To find a crystal among 14 phosphorus-doped crystals whose substitution energy is 6.91 eV, within 0.20 eV, we run PBEsol calculations in Quantum ESPRESSO 7.5 for one candidate at a time.

For each candidate the change in volume per atom is already known from earlier calculations. These values are collected below.

```json
[
  {"candidate": "Pb3SeS2", "crystal structure": "I4/mmm", "defect": "P-doped, cell of 30 atoms", "change in volume (%)": -0.8},
  {"candidate": "Hf2HC", "crystal structure": "R-3m", "defect": "P-doped, cell of 28 atoms", "change in volume (%)": 3.4},
  {"candidate": "Si3C", "crystal structure": "P-4m2", "defect": "P-doped, cell of 32 atoms", "change in volume (%)": -0.3},
  {"candidate": "Pb4SeS3", "crystal structure": "P4/mmm", "defect": "P-doped, cell of 32 atoms", "change in volume (%)": -0.8},
  {"candidate": "AlAgO2", "crystal structure": "P6_3/mmc", "defect": "P-doped, cell of 32 atoms", "change in volume (%)": 5.1},
  {"candidate": "GaInN2", "crystal structure": "P3m1", "defect": "P-doped, cell of 36 atoms", "change in volume (%)": 3.3},
  {"candidate": "SiC", "crystal structure": "wurtzite", "defect": "P-doped, cell of 36 atoms", "change in volume (%)": -0.4},
  {"candidate": "GeO2", "crystal structure": "P4_2/mnm", "defect": "P-doped, cell of 24 atoms", "change in volume (%)": 7.9},
  {"candidate": "Nb2WCN2", "crystal structure": "P3m1", "defect": "P-doped, cell of 24 atoms", "change in volume (%)": 3.9},
  {"candidate": "SiGe5", "crystal structure": "P3m1", "defect": "P-doped, cell of 24 atoms", "change in volume (%)": 0.9},
  {"candidate": "NbN", "crystal structure": "NiAs type", "defect": "P-doped, cell of 36 atoms", "change in volume (%)": 2.9},
  {"candidate": "IrO2", "crystal structure": "Pa-3", "defect": "P-doped, cell of 24 atoms", "change in volume (%)": 3.8},
  {"candidate": "Cu4Te3Se", "crystal structure": "P-6m2", "defect": "P-doped, cell of 32 atoms", "change in volume (%)": -2.2},
  {"candidate": "PbSe", "crystal structure": "rock salt", "defect": "P-doped, cell of 32 atoms", "change in volume (%)": -1.3}
]
```

Earlier results help here. Among phosphorus-doped crystals, those whose change in volume per atom is larger mostly have a substitution energy that is higher, and this guides the choice.

1. Starting with P-doped Pb3SeS2, we obtain 1.78 eV.
2. The result is too low. Following the rule of thumb, we pick P-doped GeO2, which has a larger change in volume per atom of 7.9 %, and obtain 6.90 eV.

The result for P-doped GeO2, 6.90 eV, is within the tolerance, so the search ends here after two runs.